# The density of states near the Fermi level of films that contain cobalt: a screening for a specified value

Calculations with PBE in VASP 6.6.1 are used to find which of 13 films that contain cobalt has a density of states near the Fermi level of 0.68 states/eV per atom to within 0.03 states/eV per atom, treating one candidate at a time.

For each candidate, the mean nearest-neighbour distance has already been calculated. The values are as follows.

\begin{tabular}{lrrr}
\hline
candidate & crystal structure & film & mean nearest-neighbour distance (Å) \\
\hline
Co2Rh(10-10) & CdI2 type & 9.0 Å & 2.4446 \\
Co4Ru(10-10) & – & 11 Å, Ru at the surface & 2.4767 \\
CoNiMo2(110) & Pmmm & 8.6 Å & 2.5433 \\
CoIrSi4(101) & P4/mmm & 9.6 Å & 2.3291 \\
Co2Ni2PdPt(001) & – & 13 Å, Pd at the surface & 2.5183 \\
CoNi2PtSi4(010) & – & 12 Å, Co at the surface & 2.2820 \\
CoCu2(001) & I4/mmm & 22.5 Å & 2.4929 \\
CoSbS(100) & Pmn2\_1 & 7.3 Å & 2.2441 \\
Fe2Co3(001) & I4/mmm & 14.2 Å & 2.4136 \\
CoNiCuMo(100) & I-4m2 & 5.4 Å & 2.4742 \\
CoSb2(001) & P2\_1/c & 8.8 Å & 2.4731 \\
Nb2Co3Ir3(111) & – & 9 Å, Co at the surface & 2.5534 \\
ZrCoP2(100) & P4/nmm & 3.6 Å & 2.2920 \\
\hline
\end{tabular}

Earlier results show a trend for films that contain cobalt: those with a larger mean nearest-neighbour distance mostly have a higher density of states near the Fermi level. Candidates are chosen with this in mind.

For CoNiMo2(110), the first candidate, the result is 1.03 states/eV per atom.

Since the value exceeds the target, the next candidate should have a smaller mean nearest-neighbour distance. The calculation for Fe2Co3(001), whose mean nearest-neighbour distance is 2.4136 Å, gives 0.67 states/eV per atom.

This lies within the tolerance, and the crystal is accordingly the one being looked for.